Among 14 crystals that contain oxygen, I searched for one whose density is 4.9 g/cm³ to within 0.2 g/cm³. Each candidate was calculated separately with optB88-vdW in SIESTA 5.4.2.

The table below lists the mean atomic mass of each candidate, which was already known.

```
candidate          structure  mean atomic mass (u)
Li2TaVO6                  R3                  34.2
HfSiO4                  Cmmm                  45.1
SnSiO4                 P-3m1                  35.1
ZrHfO4                  C2/m                  55.6
HfTi3O8                I-42m                  37.5
CdSnO3                  C2/m                  55.8
LiScO2              P6_3/mmc                  21.0
Ag2O                   Pn-3m                  77.2
CaZnO2                 P-4m2                  34.4
Sr3Ti2RuO9             P-3m1                  40.2
SrZrO3      cubic perovskite                  45.4
Sc2AsPO8               I-4m2                  27.0
ZnCdSnO4                Imma                  51.5
K2SrSb2O7             I4/mmm                  43.4
```

Earlier results for crystals that contain oxygen link the two properties: a higher mean atomic mass mostly means a higher density. I pick the candidate accordingly.

My first calculation was for LiScO2. It gave 2.8 g/cm³. The result is below the target. Next came K2SrSb2O7, with a higher mean atomic mass of 43.4 u, which gave 4.8 g/cm³. That matches the target of 4.9 g/cm³ within the tolerance, so this is the crystal I was after.